Here we search 8 crystals of space group P-43m that contain sulfur for one whose band gap comes to 0.87 eV within 0.05 eV. Calculations with AM05 in SIESTA are run for one candidate at a time. We begin with what earlier calculations tell us: the volume per atom of every candidate, shown in the table below.

| candidate | volume per atom (Å³) |
|---|---|
| Hg3PbS4 | 27.46 |
| NbCu3S4 | 20.51 |
| Hg4SeS3 | 27.20 |
| Rb4MoS4 | 33.78 |
| ZnCd3S4 | 23.68 |
| HgPb3S4 | 33.01 |
| Zn4Se3S | 22.24 |
| Cu4SO | 15.60 |

For crystals of space group P-43m that contain sulfur, earlier results show that the volume per atom and the band gap mostly move in opposite directions, so that a larger volume per atom goes with a smaller band gap. We used this trend to pick the next candidate.

1. The first candidate is Rb4MoS4, and its band gap comes out as 0.24 eV.
2. We need to bring the value up, so the next crystal should have a smaller volume per atom. We pick Hg3PbS4 (27.46 Å³) and get 0.87 eV.

This crystal fulfils the target of 0.87 eV. It is the one we were looking for, found after two runs.